Using MS2 in VASP, we calculate the effective electron mass of 12 crystals that contain indium one by one until a value of 0.403 mₑ, within 0.020 mₑ, is found.

We begin from the band gap of the candidates, taken from earlier calculations and given in the table that follows.

| candidate | structure | band gap (eV) |
|---|---|---|
| In3I2Br | P-6m2 | 0.841 |
| YScInN3 | Imm2 | 1.444 |
| ScAl2In2N5 | R3m | 1.221 |
| ScInN2 | P4/mmm | 0.602 |
| MgGaInO4 | R3m | 2.390 |
| ScAl2In3N6 | P31m | 1.325 |
| InAlN2 | R3m | 0.863 |
| Sc2InN3 | P-3m1 | 1.349 |
| Sc3AlInN5 | Cm | 1.479 |
| Sc3AlInN5 | R3m | 1.203 |
| Al3InSbP3 | Pmm2 | 1.180 |
| In4SbP3 | P-43m | 0.331 |

Among crystals that contain indium, a larger band gap mostly goes with a larger effective electron mass, as earlier results show. This tells us which candidates to try first.

Our first calculation is for InAlN2, and the result is 0.131 mₑ.

To raise the value, the next candidate is Sc3AlInN5 (Cm), with a larger band gap, namely 1.479 eV. Its result is 0.496 mₑ.

If the value changed linearly with the band gap, the target would lie at about 1.322 eV. Of the candidates still open, ScAl2In3N6 (1.325 eV) is the closest, and it gives 0.182 mₑ.

From a straight line through the two latest results, the target should be near a band gap of 1.433 eV. The nearest candidate left is YScInN3, at 1.444 eV, with a result of 0.406 mₑ.

This value lies within the tolerance of the target, so this crystal is the one we were looking for.